One candidate at a time, PET-OMat-S calculations in UPET are used to find which of 12 crystals that contain hafnium reaches an elastic constant C11 of 260.35 GPa, to within 20.00 GPa. The table below lists the formation energy for each candidate, as obtained in earlier calculations.

```
candidate,structure,formation energy (eV/atom)
HfN,NiAs type,-1.7746
HfTa3C4,Pm-3m,-0.7482
HfSiGe2,P3m1,0.3146
Hf3W3CN5,P3m1,-0.7965
CaHfNi10,P6/mmm,-0.1887
Hf6AlSn,Pm-3,-0.1791
Zr3HfAl4N8,P-3m1,-1.1990
Hf2W3N5,P-6m2,-0.7340
Hf4CN3,I4/mmm,-1.6480
Hf2AlCu,P4/mmm,-0.2341
Hf3Nb3CN5,P3m1,-1.2981
HfCrC,P3m1,-0.2941
```

Earlier results for crystals that contain hafnium show that those with a higher formation energy mostly have a lower elastic constant C11. This trend, which holds for crystals that contain hafnium, was used to guide the choice. First run, Hf6AlSn: elastic constant C11 194.36 GPa. Since the result is too low, HfCrC follows, its formation energy being lower at −0.2941 eV/atom. It gives 308.28 GPa. Above target, hence a candidate with a higher formation energy: CaHfNi10 (formation energy −0.1887 eV/atom) gives 251.19 GPa. This crystal is the one sought, and the search ends here.